Task: among 9 crystals that contain tin, find one with a transverse speed of sound of 2.263 km/s (tolerance 0.040 km/s). Method: PET-OMAD-S, in UPET, one candidate per run. The mean atomic mass of each candidate is already known:

| candidate | mean atomic mass (u) |
|---|---|
| Si3GeSn2 (P3m1) | 65.7 |
| HfSi3GeSnN8 (Pm) | 40.4 |
| GeSn3C2 (I-4m2) | 75.5 |
| Cu5AuSn2 (Amm2) | 94.0 |
| Cu2GeSnP4 (I-4) | 55.3 |
| HfGeSnC (P3m1) | 95.5 |
| GeSn2Pb4C (P3m1) | 143.9 |
| Si2GeSn (Fmm2) | 61.9 |
| GeSn2Te2Se (P3m1) | 107.4 |

The choice is guided by earlier results for crystals that contain tin, in which those with a higher mean atomic mass mostly have a lower transverse speed of sound. For GeSn2Pb4C, the first candidate, the transverse speed of sound is 1.020 km/s. Since the last result is too low, the next candidate has a lower mean atomic mass: Si3GeSn2, at 65.7 u, giving 2.523 km/s. A straight line through the last two results puts the target at a mean atomic mass of about 79.2 u. Nearest among those left: GeSn3C2 (75.5 u), which gives 2.678 km/s. Against the rule of thumb, GeSn3C2 moved the result away from the target. Mean atomic mass alone does not decide, and the search goes on. Since the last result is too high, the next candidate has a higher mean atomic mass: HfGeSnC, at 95.5 u, giving 2.239 km/s. This crystal is the one sought, and the search ends.